## NaBiP2Se6 (P2_1): the biaxial strain in the (001) plane for a given strain normal to the plane

The question is which biaxial strain in the (001) plane brings the strain normal to the plane of NaBiP2Se6 (P2_1) to -0.708 % within 0.090 %. It is answered by runs with PBE in GPAW. The available settings are limited to -1, -0.5, +0.5 and +1 %.

The search starts at +0.5 %. The result is -0.464 %.

So far the value is too high. It is known that a crystal that is stretched in a plane usually gets thinner across it. This points to +1 % as the next setting. The result is -0.908 %. The search ends without a match. Between the neighbouring settings +0.5 % and +1 %, the results bracket -0.708 %. Neither is close enough. The best is +1 %, with -0.908 %. A straight line puts the target at about +0.77 %.